The question to be answered is which of 10 crystals that contain indium has a band gap of 0.784 eV, within 0.100 eV. The band gap is calculated for one candidate at a time with PBE+D3(BJ) in GPAW.

Earlier calculations give the mean nearest-neighbour distance of the candidates, which is tabulated below.

| candidate | mean nearest-neighbour distance (Å) |
|---|---|
| GaInCu2S4 (I-4) | 2.319 |
| InBi (NiAs type) | 3.131 |
| AlInSe3 (Cm) | 2.532 |
| GaIn2P3 (P3m1) | 2.459 |
| Li3AlGaInO6 (Cm) | 2.012 |
| In6Te4Se3S2 (Cm) | 2.648 |
| InH3O3 (P2_1/c) | 1.159 |
| Ga2In4TeSe5 (Cm) | 2.598 |
| GaInSbAs (Pmm2) | 2.592 |
| GaIn3P4 (P-43m) | 2.455 |

Earlier results for crystals that contain indium show a tendency for a larger mean nearest-neighbour distance to go with a smaller band gap, and this tendency guides the search.

1. A first calculation is made for Li3AlGaInO6, giving 3.332 eV.
2. The value lies above the target. A candidate with a larger mean nearest-neighbour distance is therefore needed, and InBi, with 3.131 Å, is calculated, giving 0.000 eV.
3. A straight line through the last two results puts the target at a mean nearest-neighbour distance of about 2.868 Å. Of the remaining candidates, In6Te4Se3S2 comes nearest (2.648 Å), and it gives 0.177 eV.
4. The value lies below the target. A candidate with a smaller mean nearest-neighbour distance is therefore needed, and GaIn3P4, with 2.455 Å, is calculated, giving 0.825 eV.

This crystal is therefore the one sought, and the search is ended.